My question here is which of 11 crystals of space group I-4 reaches a minimum direct gap of 2.92 eV, with a tolerance of 0.10 eV. I answered it by calculating candidates one after another with PBEsol in GPAW 26.7.0.

The following table summarises the formation energy of each candidate, taken from calculations carried out earlier.

```
candidate   formation energy (eV/atom)
Si4GeC5                        −0.1226
MgZnSnSe4                      −0.6470
LiLaW2Se8                      −0.5285
AlCuSn2P4                      −0.2093
Ca2TiGeN4                      −1.0411
CaAl2Se4                       −1.1377
Sr2WTeO8                       −2.2709
CdCu2SiSe4                     −0.3484
AlGaIn2As4                     −0.2846
Li2GePbSe4                     −0.6163
SbPS4                          −0.1500
```

Among crystals of space group I-4, a higher formation energy has mostly gone together with a smaller minimum direct gap in earlier results, and I let this guide my choice.

1. The first candidate is Si4GeC5, with a minimum direct gap of 1.97 eV.
2. Too low. The next choice is therefore MgZnSnSe4, with a lower formation energy of −0.6470 eV/atom. Its result is 1.19 eV.
3. The result for MgZnSnSe4 moved away from the target, contrary to the rule of thumb, so the formation energy is evidently not all that matters. I continue the search nonetheless. As the value is too low, I went on to CaAl2Se4, whose formation energy of −1.1377 eV/atom is lower. The calculation gives 2.90 eV.

The search is over: this is the crystal that meets the target of 2.92 eV.